The question considered here is which of 15 crystals that contain aluminium has a band gap of 1.41 eV, within 0.10 eV. The band gap is calculated for one candidate at a time with LDA in SIESTA. The crystal structures had previously been relaxed with PBE, and these calculations were made on the relaxed structures. Each candidate is listed below with its mean atomic mass, a quantity already known:

| candidate | structure | mean atomic mass (u) |
|---|---|---|
| AlSbO4 | P3_121 | 35 |
| AlInP2 | Ima2 | 51 |
| Al2AsP | R3m | 40 |
| Sc3Al2N5 | C2/m | 26 |
| Al2In3P5 | R3m | 55 |
| Al2O3 | R-3 | 20 |
| AlIn2BN4 | Pm | 40 |
| Cs2Al2SO3 | R-3m | 50 |
| Al4Ga3As7 | R3m | 60 |
| Sc3AlO6 | Cm | 26 |
| AlGaIn2N4 | Cm | 48 |
| Al2GaBr9 | P-3m1 | 70 |
| AlInB2N4 | R3m | 27 |
| Al2GaSb3 | Imm2 | 81 |
| Al4CuIr | I422 | 61 |

The selection is guided by a trend found earlier for crystals that contain aluminium: those with a higher mean atomic mass tend to have a smaller band gap.

Starting with Al2GaBr9, one obtains a band gap of 0.00 eV. The value lies below the target. The search therefore turns to Al2In3P5, whose mean atomic mass of 55 u is lower, and obtains 1.15 eV. A straight line through the preceding two results points to a mean atomic mass of about 52 u. The candidate nearest this value is AlInP2 (51 u), for which 1.38 eV is obtained. This value agrees with the target of 1.41 eV within the tolerance, so this crystal is the one sought.